This section traces a search for the biaxial strain in the (111) plane at which the band gap of ZnO (zinc blende) equals 2.06 eV, within 0.01 eV, based on HSE06 calculations performed in Quantum ESPRESSO. All calculations start from crystal structures that were first relaxed with PBEsol. It should be kept in mind that the calculations were restricted to -1.5, 0, +1.5 and +3 %.

A first calculation at 0 % gives a value of 2.23 eV. The value lies above the target. Since one run alone cannot show the direction, we try -1.5 % next and obtain 2.24 eV. The last step went the wrong way, so the next run is on the other side, at +1.5 %. It gives 2.15 eV. The last step went in the right direction but not far enough, so the next run goes further, to +3 %. It gives 2.06 eV. The value falls within the tolerance, and the search stops here, having used four runs.

The following table summarizes each of the runs described above, in order of execution.

```
strain (%)  band gap (eV)
0                    2.23
-1.5                 2.24
1.5                  2.15
3                    2.06
```